Searching among crystals of three elements for a set value of minimum direct gap

Among 9 crystals of three elements, which one has a minimum direct gap of 4.6 eV? The tolerance is 0.2 eV. Candidates are calculated one after another with TASK in VASP 6.6.1. The crystal structures were relaxed beforehand with HSE06+D3.

The following table gives the mean atomic mass of all candidates. These values were available before the search.

| candidate | structure | mean atomic mass (u) |
|---|---|---|
| Bi4P2Se3 | P-3m1 | 126.1 |
| ZnH6C2 | P2_1/c | 10.6 |
| H3SeC4 | P2_1/c | 16.3 |
| Al2Si4O11 | P-1 | 20.1 |
| La2Te2S | R-3m | 113.0 |
| AsOF | Cc | 36.6 |
| NbGaF8 | Cmmm | 31.5 |
| In2TeSe | P-3m1 | 109.1 |
| AuCN | R3m | 74.3 |

The choice of candidates follows a trend seen in earlier results for crystals of three elements. In these, a higher mean atomic mass usually comes with a smaller minimum direct gap.

1. The search begins with In2TeSe, which gives a minimum direct gap of 1.3 eV.
2. The result falls short of the target. So we choose AsOF, whose mean atomic mass is lower at 36.6 u. Its result is 5.6 eV.
3. Too high, so we move to a higher mean atomic mass. The candidate is AuCN, at 74.3 u. The calculation yields 4.7 eV.

This crystal meets the requirement. The search ends after three runs.